The aim is to find, among 9 crystals that contain barium, one with a band gap of 3.137 eV to within 0.050 eV. Each candidate is calculated in turn with WC in GPAW. Before these calculations, all structures were relaxed with a different method, HSE06. The mean atomic masses of the candidates, known in advance, are:

```
candidate,structure,mean atomic mass (u)
BaAlGaO4,P6_3,42.6
BaZrO3,cubic perovskite,55.3
Ba2AlGa3O8,P3,45.6
BaGa2O4,P6_322,48.7
CsBaI3,Cmcm,130.2
BaAl2O4,P6_322,36.5
Ba2Al3GaO8,P3,39.5
Ba2ZrTiO6,P4mm,51.0
BaTiO3,R3m,46.6
```

Candidates are chosen using a trend seen in earlier results for crystals that contain barium. Those with a higher mean atomic mass mostly show a smaller band gap.

1. First, Ba2Al3GaO8: the result is 3.783 eV.
2. Too high. The next choice is Ba2ZrTiO6, whose mean atomic mass of 51.0 u is higher, and its result is 2.383 eV.
3. A straight line through the last two results puts the target at a mean atomic mass of about 44.8 u. Of the remaining candidates, Ba2AlGa3O8 comes nearest (45.6 u), and it gives 3.343 eV.
4. To bring the value down, the next candidate has a higher mean atomic mass. This is BaGa2O4 at 48.7 u, giving 3.128 eV.

This crystal falls within the tolerance and is therefore the match. The search took four runs.